In this exercise, the work function of 10 films that contain aluminium is calculated one at a time with PBE in VASP until one comes within 0.02 eV of 4.48 eV. Known from earlier calculations, the mean nearest-neighbour distance of each candidate is given in the following table.

\begin{tabular}{lrrr}
\hline
candidate & crystal structure & film & mean nearest-neighbour distance (Å) \\
\hline
Zr2AlSi(010) & – & 8 Å, Al at the surface & 2.62 \\
TaAl2Ni(100) & I-4m2 & 5.7 Å & 2.61 \\
Al2Au(110) & antifluorite & 4.3 Å & 2.60 \\
AlGaCoRu(110) & P4mm & 8.4 Å & 2.49 \\
AlInCu(110) & half-Heusler & 10.8 Å & 2.62 \\
Ti2AlGa(110) & P4/mmm & 4.0 Å & 2.76 \\
Al5Ni2(11-20) & R-3m & 4.3 Å & 2.49 \\
Al7Cu(11-20) & R-3m & 5.7 Å & 2.67 \\
Al2Cd(100) & I4/mmm & 10.6 Å & 2.84 \\
Al4Co(10-11) & R-3m & 4.9 Å & 2.47 \\
\hline
\end{tabular}

To pick the next candidate, we use a trend seen in earlier results for films that contain aluminium: a larger mean nearest-neighbour distance mostly comes with a smaller work function. First, AlGaCoRu(110) is calculated, giving 4.77 eV. With the value above the target, AlInCu(110) is chosen for its larger mean nearest-neighbour distance of 2.62 Å. It yields 4.36 eV. Next, a linear estimate from the last two results gives a mean nearest-neighbour distance of about 2.58 Å, so Al2Au(110) (2.60 Å) is calculated. It gives 4.47 eV. That is within the tolerance, so this crystal is the answer, found after three runs.